### Search among crystals of space group I4/mmm for a specified value of the effective hole mass

Calculations with PBEsol in VASP are used to find, among 11 crystals of space group I4/mmm, a crystal whose effective hole mass equals 0.549 mₑ to within 0.050 mₑ. Only one candidate is calculated at a time. The candidates are listed below together with their band gap, taken from earlier calculations.

```
candidate     band gap (eV)
Ca4P2O                1.139
Sr4Sb2O               0.863
Ba4Sb2O               0.501
Li2La2Ti3O10          2.088
Li2Ta2PbO7            2.201
SrO2                  2.760
Sr4Ti3O10             1.821
Ca4Sb2O               0.801
SnPb4Te5              0.405
Sr3Sc2S6              1.053
Li6SeS2               2.989
```

Among crystals of space group I4/mmm, earlier results indicate that the effective hole mass is mostly larger where the band gap is larger. This trend was used in selecting candidates. The calculation for Sr4Ti3O10, chosen as the first candidate, gives 1.425 mₑ. With the result above the target, Ca4Sb2O is selected next for its smaller band gap of 0.801 eV. This yields 0.253 mₑ. Based on a straight line through the last two values, the target lies at a band gap of approximately 1.059 eV. The closest candidate not yet calculated is Sr3Sc2S6, at 1.053 eV, and its result is 0.573 mₑ. This crystal is thus the one sought, and no further candidates were calculated. In total, three runs were made.